Search over share of As replaced by Sb for a target density in GaB5As6 (Cm)

For GaB5As6 (Cm) we set out to find the share of As replaced by Sb at which its density reaches 5.88 g/cm³, within 0.03 g/cm³, by calculation with MACE-MPA-0 in MACE. Our runs are restricted to 0, 33.3, 50, 83.3 and 100 %, which means any answer must come from among these points.

The first run, at 83.3 %, gave 5.78 g/cm³. Since the value was below the target and one run alone gave no indication of direction, we tried 33.3 % next and obtained 5.50 g/cm³. That step was in the wrong direction, and turning to the other side at 100 % gave 5.86 g/cm³. This lies within the tolerance, so the search ended here after three runs.